Among 11 crystals of three elements, one with a band gap of 0.8 eV is sought. The tolerance is 0.2 eV. Candidates are calculated one after another with r2SCAN+rVV10 in the unnamed code.

For every candidate, the mean atomic mass is already known. It is given in the table below.

```
candidate                  mean atomic mass (u)
SnPb2Se3 (P-3m1)                          128.3
LiNbO3 (R-3)                               29.6
Ti3TaMn4 (Fmmm)                            68.0
MgBe3C8 (Immm)                             12.3
H12C11S (P-1)                               7.3
SnPbO3 (cubic perovskite)                  74.8
AuPdSn8 (C222)                            125.3
SnPbO2 (P4mm)                              89.5
LaYO3 (C2/m)                               55.2
NiAu5Sn6 (R-3)                            146.3
CdZnS2 (R3m)                               60.5
```

The choice of candidates is guided by earlier results. For crystals of three elements, those with a higher mean atomic mass mostly have a smaller band gap. SnPbO3 is calculated first. It gives 2.3 eV. The target is lower than this. A higher mean atomic mass is needed. SnPb2Se3, with 128.3 u, yields 0.2 eV. A linear estimate gives about 113.0 u for the mean atomic mass. Among the remaining crystals, AuPdSn8 at 125.3 u is nearest. It gives 0.0 eV. Contrary to the rule of thumb, AuPdSn8 moved the result away from the target. Other factors besides the mean atomic mass play a part. The search goes on from here. Since the result falls short of the target, SnPbO2 is chosen next for its lower mean atomic mass of 89.5 u. Its value is 0.7 eV. This value is close enough to the target. No further crystal is checked.